### Finding a match for a specified minimum direct gap among crystals that contain cadmium

To find a crystal among 12 crystals that contain cadmium whose minimum direct gap equals 0.9 eV within 0.1 eV, we calculated the minimum direct gap candidate by candidate using optB88-vdW in SIESTA.

Values of the volume per atom for all candidates are available from earlier calculations and are listed below.

```json
[
  {"candidate": "Cd3Te2S", "structure": "Cm", "volume per atom (Å³)": 32.75},
  {"candidate": "La2CdP2Te", "structure": "P-6m2", "volume per atom (Å³)": 34.85},
  {"candidate": "CdCN2", "structure": "R-3m", "volume per atom (Å³)": 13.59},
  {"candidate": "CdPbPF", "structure": "P4/nmm", "volume per atom (Å³)": 20.76},
  {"candidate": "Cd6Se5S", "structure": "Cm", "volume per atom (Å³)": 29.32},
  {"candidate": "Zn2CdHgS4", "structure": "P3m1", "volume per atom (Å³)": 23.41},
  {"candidate": "CdF2", "structure": "Pnma", "volume per atom (Å³)": 12.42},
  {"candidate": "Zn4CdSe2S3", "structure": "R3m", "volume per atom (Å³)": 22.34},
  {"candidate": "Mg2ZnCdO4", "structure": "P4/mmm", "volume per atom (Å³)": 11.02},
  {"candidate": "CdSbS3", "structure": "C2/m", "volume per atom (Å³)": 25.01},
  {"candidate": "MgZn2CdO4", "structure": "Pm", "volume per atom (Å³)": 13.19},
  {"candidate": "ZnCd2Cl6", "structure": "C2/m", "volume per atom (Å³)": 23.13}
]
```

Earlier results for crystals that contain cadmium link a larger volume per atom to a smaller minimum direct gap in most cases, and this tendency served as a guide in choosing among them.

The first candidate, Zn4CdSe2S3, gives a minimum direct gap of 1.3 eV. The value exceeds the target, and we therefore selected CdSbS3, whose volume per atom of 25.01 Å³ is larger. Its calculation gives 0.9 eV. The search concludes with CdSbS3, whose value of 0.9 eV lies within the tolerance, after two runs.